The question: which of 10 crystals of space group P4/mmm has a volume per atom of 20.13 Å³, within 0.20 Å³? We calculate the volume per atom with MACE-MPA-0 in MACE, one candidate at a time. Each candidate's mean atomic mass is known in advance, and the table lists it.

```
candidate,mean atomic mass (u)
La2Ga8Co,81
LuYTi2O6,46
RbHf2InO6,65
AlIrBi2O6,73
Mn2ZnNi3,59
Ag4BN2Cl,63
NbRu2PbO6,60
NiTc,78
Nb2MnFe,74
EuNb2O6,48
```

Earlier results for crystals of space group P4/mmm show that those with a higher mean atomic mass mostly have a larger volume per atom. We use this to guide the choice. The first candidate is NbRu2PbO6, and its volume per atom comes out as 12.12 Å³. Since the result is below the target, we pick La2Ga8Co, with a higher mean atomic mass of 81 u. Result: 20.17 Å³. That matches 20.13 Å³ within the tolerance, so this crystal is our answer.